To find which of 13 crystals of space group Pm has a density of 4.879 g/cm³ within 0.200 g/cm³, I calculated the density for one candidate at a time with MACE-MPA-0 in MACE.

The mean atomic mass is already known for every candidate, as listed below.

\begin{tabular}{lr}
\hline
candidate & mean atomic mass (u) \\
\hline
ZrTi2NbSi4 & 49 \\
LaYH2O4 & 37 \\
GaIn3O6 & 51 \\
Fe2Ni5Pd4Pt & 85 \\
MgMn2CdO4 & 39 \\
AlGaIn2As2N2 & 63 \\
CuSiH2O4 & 20 \\
AlGaIn4Sb6 & 107 \\
Zr2Ni2SiGe3 & 68 \\
In4SbAs2P & 95 \\
AlGaIn2AsN3 & 55 \\
TiPt2IrSi4 & 93 \\
ScGa2BN4 & 31 \\
\hline
\end{tabular}

Earlier results for crystals of space group Pm show that those with a higher mean atomic mass mostly have a higher density. That is a useful guide when choosing the next candidate.

The calculation for In4SbAs2P, the first candidate, gives 5.197 g/cm³.

To bring the value down, the next candidate needs a lower mean atomic mass. That is TiPt2IrSi4, with 93 u, which gives 10.238 g/cm³.

Contrary to the rule of thumb, TiPt2IrSi4 ends up further from the target, so other things besides the mean atomic mass matter. To bring the value down, the next candidate needs a lower mean atomic mass. That is CuSiH2O4, with 20 u, which gives 4.113 g/cm³.

A linear estimate from the last two results suggests a mean atomic mass of about 29 u. Among those left, ScGa2BN4 is closest with 31 u. Its result is 4.811 g/cm³.

So this crystal is the one, found after four runs.